### Tuning the mean nearest-neighbour distance of Cu3SbSe4 (I-42m) by biaxial strain in the (110) plane

At which biaxial strain in the (110) plane does the mean nearest-neighbour distance of Cu3SbSe4 (I-42m) equal 2.4031 Å, within 0.0010 Å? The question is answered by PBEsol calculations in VASP. Calculations can be carried out only at the following settings: -2.25, -1.5, -0.75 and 0 %.

The initial run is made at 0 % and gives 2.4073 Å.
At this stage the result was too high. It is known that stretching a crystal usually moves its atoms apart. Accordingly, the search moved to −0.75 %, where the calculated value was 2.4005 Å.
No available setting met the tolerance. The target of 2.4031 Å lies between the results for the neighbouring settings −0.75 % and 0 %, but neither falls within the tolerance. The closer of the two is −0.75 %, with 2.4005 Å. Linear interpolation between the two results places the target at about −0.46 %.